To find the biaxial strain in the (010) plane at which Mg3B2O6 (Pnnm) has a volume per atom of 9.18 Å³ (within 0.03 Å³), I ran a series of PET-OMat-S calculations in UPET. The available settings are limited to -4.5, -3, -1.5 and 0 %, so the answer has to be taken from among these.

At 0 %, the calculation gives 9.59 Å³. Because stretching a crystal usually gives it more volume, and the current value is too high, the appropriate next step is −1.5 %. The run there gives 9.37 Å³.

Linearly, the target would be reached at about −2.8 %. The nearest setting available is −3 %, and it yields 9.17 Å³. This meets the target within the tolerance. The search is complete after three runs.